This study identifies, by calculation, the share of O replaced by S required for the density of NaO (P-62m) to equal 2.620 g/cm³ within 0.030 g/cm³. All runs use PBEsol as implemented in Quantum ESPRESSO. The settings considered here are limited to 0, 16.7, 66.7, 83.3 and 100 %.

An initial run at 66.7 % yields 2.158 g/cm³. This falls short of the target, and a single run does not indicate the direction of change, so a second run is performed at 100 %, giving 2.071 g/cm³.

The last step went the wrong way, so 16.7 %, on the other side, is tried next, returning 2.466 g/cm³. Although the last step approached the target, it fell short, so a run further on, at 0 %, is made. This yields 2.607 g/cm³. This value meets the target within the tolerance, and no further calculations are required.